For HfSi5N8 (Pm), we want the biaxial strain in the (001) plane that gives a density of 4.450 g/cm³ within 0.009 g/cm³. Calculations with PET-MAD-S 1.6+D3(BJ) in UPET settle this. Runs are possible only at the following settings: 0, +1.2, +2.4 and +3.6 %.

The search begins with a run at 0 %, which gives 4.522 g/cm³. Our value is too high. It is known that stretching a crystal usually lowers its density. Following that, we try +2.4 % and obtain 4.394 g/cm³.

A straight line through the two latest results hits the target at about +1.4 %. The closest setting is +1.2 %, with a result of 4.456 g/cm³. This meets the target of 4.450 g/cm³ within the tolerance, so no further runs are needed. In total the search took three runs.